The aim is to find the biaxial strain in the plane normal to [111] that gives Au (fcc) a pressure of 0.6 GPa, to within 0.2 GPa. Runs with PBE in the unnamed plane-wave code settle the question. Runs are available only at the following settings: -2.16, -0.66, +0.31, +0.55 and +1.07 %.

The first run, at −2.16 %, gives 2.3 GPa. Going to −0.66 % is the natural next step, because the value is too high and stretching a crystal lowers the pressure in it. The run at −0.66 % gives 0.5 GPa. The result lies within the tolerance, and the search is finished. By interpolation between the runs, 0.6 GPa exactly corresponds to about −0.743 %.